Here we search for the pressure that gives Lu2Bi2AsCl (P3m1) a change in volume per atom of -7.936 %, within 0.300 %. Each run is a calculation with r2SCAN+D3(BJ) in the unnamed code. The available settings are 1, 2, 3 and 4 GPa, and runs can only be done at these values.

We start at 1 GPa and get -2.841 %.

Here is what we know so far: the first run used the end of the range, and its value is too high. The remaining settings all lie on one side of it. Trying 2 GPa next, we get -5.046 %.

Following a straight line through the last two runs, the target should be at about 3.3 GPa. So we try 3 GPa, the nearest available setting, and get -6.960 %.

That was the right direction, but we are still short of the target. Going on to 4 GPa gives -8.662 %.

Between 3 GPa and 4 GPa there are no other settings to try, and the target of -7.936 % falls between their results. Neither result is within the tolerance, though. The best we have is 4 GPa, at -8.662 %. A straight-line estimate puts the target at about 3.6 GPa.

To sum up, this table shows each run we made, in the same order as in the text.

\begin{tabular}{lr}
\hline
pressure (GPa) & change in volume (\%) \\
\hline
1 & -2.841 \\
2 & -5.046 \\
3 & -6.960 \\
4 & -8.662 \\
\hline
\end{tabular}